**Finding a target mean nearest-neighbour distance among crystals of space group Pa-3**

This section records a search among 10 crystals of space group Pa-3 for one with a mean nearest-neighbour distance of 2.449 Å, within 0.030 Å. Each candidate was calculated in turn with PET-OMat-S in UPET.

I already had the mean atomic mass for each candidate, as given below.

| candidate | mean atomic mass (u) |
|---|---|
| MgS2 | 29.48 |
| MgO2 | 18.77 |
| NbAs2 | 80.92 |
| MgTe2 | 93.17 |
| GaSb | 95.74 |
| AlAs | 50.95 |
| TiO2 | 26.62 |
| MnTe2 | 103.38 |
| MgSe2 | 60.75 |
| PdAs2 | 85.42 |

For crystals of space group Pa-3, earlier results indicate that a higher mean atomic mass mostly goes with a larger mean nearest-neighbour distance, and I chose the candidates with this in mind.

A first run for GaSb gives 2.674 Å. The result lies above the target, so the next candidate was NbAs2, with a lower mean atomic mass of 80.92 u. Its result is 2.576 Å. A straight line through the last two results puts the target at a mean atomic mass of about 61.71 u. Of the remaining candidates, MgSe2 comes nearest, at 60.75 u. It gives 2.519 Å. The linear estimate from the last two results is a mean atomic mass of about 35.98 u. Among the remaining crystals, MgS2 with 29.48 u is nearest, and its result is 2.270 Å. A straight line through the last two results puts the target at a mean atomic mass of about 51.96 u. Of the remaining candidates, AlAs comes closest (50.95 u), and it gives 2.441 Å. This is the crystal sought, with a value that matches 2.449 Å within the tolerance.